Question: what pressure gives CdPtH6 (R-3) a volume per atom of 7.90 Å³, within 0.07 Å³? The runs below use LDA as implemented in GPAW 26.7.0. Runs are available at 0, 1.5, 3 and 6 GPa and at no other settings.

I start at 6 GPa and obtain 7.67 Å³. The value so far is too low. Since pressure lowers the volume per atom, I moved to 3 GPa, which gives 8.04 Å³. I stop here without a hit. The target, 7.90 Å³, falls between the results for the adjacent settings 3 GPa and 6 GPa, and neither result is close enough. I record 3 GPa as the closest, with 8.04 Å³, and a linear estimate of about 4.1 GPa for the point where 7.90 Å³ would be reached.